Search over biaxial strain in the (10-10) plane for a target minimum direct gap in BN (wurtzite)

This section determines the biaxial strain in the (10-10) plane that gives BN (wurtzite) a minimum direct gap of 9.78 eV, within 0.01 eV, from HSE06@PBE calculations in GPAW 26.7.0. The geometries stem from an earlier relaxation at the PBEsol level. The available settings are limited to -0.8, 0, +0.8 and +1.6 %.

Our starting point is 0 %, with a result of 9.99 eV. The result lies above the target, so we probe +0.8 % to see which way the value moves. This run gives 9.92 eV. We extend the step to +1.6 %, since the last change is in the right direction but insufficient. The result is 9.78 eV. This satisfies the tolerance, and the search concludes.

The table below lists all runs described above in the order in which we performed them.

<table>
<tr><th>strain (%)</th><th>minimum direct gap (eV)</th></tr>
<tr><td>0</td><td>9.99</td></tr>
<tr><td>0.8</td><td>9.92</td></tr>
<tr><td>1.6</td><td>9.78</td></tr>
</table>